Using PW91 in GPAW, we look for the biaxial strain in the (0001) plane that gives WMoTe2Se2 (P3m1) a band gap of 0.586 eV, within 0.007 eV. The geometry of each crystal comes from an earlier relaxation with rev-vdW-DF2, which is a different method from the one used here. Calculations are available only at the following settings: -2, -1, 0, +1 and +2 %.

Starting at 0 %, we find 0.532 eV. This is too low, and a single run does not tell us in which direction to move, so a second run is made at +2 %. It gives 0.409 eV. A linear estimate from the last two runs places the target near -0.9 %. We take the nearest available setting, -1 %, and obtain 0.567 eV. This is closer, but not yet close enough. Going further in the same direction, to -2 %, we obtain 0.603 eV. The available settings do not allow the target of 0.586 eV to be met within the tolerance. The two neighbouring settings -2 % and -1 % bracket it, and -2 % comes nearer, with 0.603 eV. A straight line between their results meets the target at about -1.5 %.